# A crystal with the wanted band gap among crystals of four elements

Question: which of 16 crystals of four elements reaches a band gap of 2.35 eV, to within 0.10 eV? Candidates are run one after another with PBEsol in VASP 6.6.1. We already have the mean atomic mass for all candidates, as shown here:

| candidate | mean atomic mass (u) |
|---|---|
| La4Ag3AuSb8 (P-42m) | 128.14 |
| ZnCdTeSe (Pmn2_1) | 96.09 |
| K4TaNb3O12 (Cmmm) | 40.40 |
| Cu2ZnSnS4 (I-4) | 54.93 |
| LaBiS2F (P4/nmm) | 86.20 |
| Ta3Au2AsO13 (P-6) | 64.19 |
| Zn4Si4As7F (P1) | 57.33 |
| HgC2S2N2 (C2/m) | 45.25 |
| LaRuPO (P4/nmm) | 71.74 |
| AgPbSeF (P4/nmm) | 103.26 |
| Ga2In2AsP3 (Cmm2) | 67.12 |
| Ga2In2As3P (Cmm2) | 78.10 |
| Sr8Zr7HfO24 (P-1) | 47.55 |
| K4Mg3CuF12 (P4/mmm) | 26.04 |
| InMoSbO6 (P2_12_12) | 47.61 |
| CsRb2MoF6 (Fm-3m) | 51.38 |

Among crystals of four elements, a higher mean atomic mass has mostly gone with a smaller band gap in earlier results, and the search uses that as a guide. First up is Sr8Zr7HfO24. Its band gap comes out at 4.34 eV. Too high. We move to a higher mean atomic mass and try ZnCdTeSe (96.09 u), which gives 0.57 eV. From the last two results, a straight line suggests a mean atomic mass of roughly 73.17 u. We try LaRuPO (71.74 u), the nearest remaining, and get 0.00 eV. With LaRuPO, the result moved away from the target instead of toward it. The mean atomic mass isn't all that counts, so we go on with the search. Since that is too low, we pick InMoSbO6, whose mean atomic mass is lower at 47.61 u. Its result is 2.40 eV. This crystal is the one we were after, and the search ends.